Which of 9 crystals of three elements has a maximum zone-centre phonon frequency without LO shift of 306.8 cm⁻¹, within 20.0 cm⁻¹? We calculate the maximum zone-centre phonon frequency without LO shift for one candidate at a time with PBEsol in VASP. Earlier calculations give the mean nearest-neighbour distance of each candidate, as listed below.

```
candidate  structure  mean nearest-neighbour distance (Å)
CdHg2Se3        P3m1                               2.6506
Ga2CdO4       spinel                               2.0336
Cu2GeSe3        Imm2                               2.3743
HfTiS4           I-4                               2.2778
Ga5As3P2          Cm                               2.3925
SnSiO4      P2_12_12                               1.8294
NiW2B2          Immm                               2.0861
ZrSiN2        P4/mmm                               2.2243
GeSb2O6        P-31m                               2.0483
```

For crystals of three elements, earlier results indicate that the mean nearest-neighbour distance and the maximum zone-centre phonon frequency without LO shift mostly move in opposite directions. The search therefore picks candidates by their mean nearest-neighbour distance.

A calculation on NiW2B2 opens the search and returns 650.9 cm⁻¹. Too high, so we turn to Ga5As3P2, whose mean nearest-neighbour distance of 2.3925 Å is larger. It gives 361.8 cm⁻¹. To bring the result down toward the target, we choose a larger mean nearest-neighbour distance: CdHg2Se3 with 2.6506 Å, giving 183.0 cm⁻¹. The search ends here without a match. The results so far and the search rule place the wanted crystal at mean nearest-neighbour distance between 2.3925 Å and 2.6506 Å, but none of the untried candidates falls in that range. The closest result is that of Ga5As3P2, at 361.8 cm⁻¹.